**Search among crystals of space group C2 for a given formation energy**

Which of 11 crystals of space group C2 has a formation energy within 0.090 eV/atom of -2.260 eV/atom? Candidates are calculated one by one with SevenNet-l3i5 in SevenNet.

The candidates and their known mean atomic mass are as follows.

```
candidate	mean atomic mass (u)
Ga3In5P8	64.4
Zr2HfTiS4O4	50.1
Si2SnO6	30.1
TiVSi3Ge	42.6
TiSi3O8	21.7
YSc4InN6	39.0
Hf2Ta3WC6	96.3
Ta3Si2Ge4	98.8
Zr3Hf3O2	105.1
ZrHfN2	74.4
ZrSi5Ge6	55.6
```

Earlier results for crystals of space group C2 show that those with a higher mean atomic mass mostly have a higher formation energy. This guides the choice of the next candidate.

The first candidate is TiSi3O8, with a formation energy of -2.842 eV/atom. Below target. Next is YSc4InN6, chosen for its higher mean atomic mass (39.0 u), with the result -1.512 eV/atom. Fitting a straight line to the last two points gives a target mean atomic mass near 29.3 u. Si2SnO6, with 30.1 u, is the nearest candidate left and gives -2.287 eV/atom. Si2SnO6 meets the target with -2.287 eV/atom, after three runs in total.